Among 12 crystals that contain sulfur, we looked for an electronic permittivity of 7.8 to within 0.2, calculating one candidate at a time with PBEsol in VASP. The minimum direct gap of each candidate was already known from earlier calculations and is listed below.

```
candidate	structure	minimum direct gap (eV)
Ba3SeS2	P-6m2	2.1
Zn3PbSe2S2	Cmm2	1.5
ZnBeS2	P6_3mc	3.2
Zn2BeSeS2	Imm2	2.6
CsBiS2	R-3m	1.6
CdSO4	Pmn2_1	3.5
CaLa2S4	I-42d	2.0
Li3TaS4	P-43m	3.5
LiBePS4	I-4	2.9
MgS3	P-42_1m	1.8
CsLiS	P4/nmm	2.5
BaNa4S2Cl2	P4/mmm	2.4
```

Among crystals that contain sulfur, a larger minimum direct gap had mostly gone with a lower electronic permittivity in earlier results, and we chose candidates accordingly.

1. First calculated was Li3TaS4, with an electronic permittivity of 3.1.
2. Since the result was too low, we chose MgS3, with a smaller minimum direct gap (1.8 eV). Its result was 6.5.
3. This was too low, so a crystal with a smaller minimum direct gap came next: Zn3PbSe2S2, whose minimum direct gap is 1.5 eV. It gave 8.3.
4. From a linear estimate through the last two results, the target lay near a minimum direct gap of 1.6 eV. Of the candidates left, CsBiS2 came closest with 1.6 eV. It gave 8.0.

This was the crystal we were looking for, so the search ended after four runs.